In this part I wanted to find out which of 13 crystals that contain niobium has a formation energy of −0.38 eV/atom, within 0.09 eV/atom. I calculated the formation energy for one candidate at a time with PBE in GPAW 26.7.0.

I started from earlier calculations of the mean nearest-neighbour distance, which I collected for all candidates in this table:

| candidate | mean nearest-neighbour distance (Å) |
|---|---|
| NbV2Zn (Ama2) | 2.502 |
| Na3TaNb2O9 (P-3m1) | 2.148 |
| CaNb2Pb3O9 (P-3m1) | 2.115 |
| NbN (P-62m) | 2.086 |
| NbCrCN (P3m1) | 2.103 |
| Nb3Au (Pm-3n) | 2.694 |
| SrNbAsO6 (P312) | 1.967 |
| NbC (WC type) | 2.273 |
| Zr7Nb2 (P-6m2) | 2.929 |
| Zr2TiNbSi4 (Pmmm) | 2.642 |
| NbSi2Ge4Pb (Pm) | 2.525 |
| NbWSi4 (Cmmm) | 2.664 |
| NbSi2 (P6_422) | 2.589 |

My choice was guided by a trend in earlier results for crystals that contain niobium: those with a larger mean nearest-neighbour distance mostly also have a higher formation energy.

I started with CaNb2Pb3O9, which gave −2.12 eV/atom.

This was too low, so I chose a crystal with a larger mean nearest-neighbour distance next: NbWSi4, whose mean nearest-neighbour distance is 2.664 Å. It gave −0.41 eV/atom.

This crystal is the one I was looking for, so the search ended there.